**Searching over the biaxial strain in the (0001) plane for a wanted mean nearest-neighbour distance of GeSn (R3m)**

Which biaxial strain in the (0001) plane gives GeSn (R3m) a mean nearest-neighbour distance of 2.611 Å? A result within 0.001 Å counts as a hit. Runs are made with GFN1-xTB in tblite. Settings in between cannot be run. The allowed settings are 0, +1, +2 and +3 %.

A first run at 0 % gives 2.593 Å. The result so far is too low. We know that stretching a crystal usually moves its atoms apart. So the next run uses +1 %. It gives 2.601 Å.

A straight line through the last two runs reaches the target at about +2.3 %. The nearest available setting is +2 %. It gives 2.607 Å. A linear estimate from the last two runs points to about +2.7 %. We take the nearest setting, +3 %. The result is 2.611 Å. The value lies within the tolerance. We stop after four runs.